# Finding the share of As replaced by Sb that gives AlAs (zinc blende) the wanted longitudinal speed of sound

For AlAs (zinc blende), I'm looking for the share of As replaced by Sb that gives a longitudinal speed of sound of 4.86 km/s ± 0.06 km/s, using PBEsol in VASP 6.6.1. For this check, the available settings are 0, 25, 50, 75 and 100 %, so the answer has to come from one of those.

At 25 % the result is 5.45 km/s. Above target. To see which way to go, the next run is at 50 %, with 5.15 km/s. A linear estimate gives about 74 %. The closest available setting is 75 %, with 4.90 km/s. This one is inside the tolerance, and the search ends with three runs.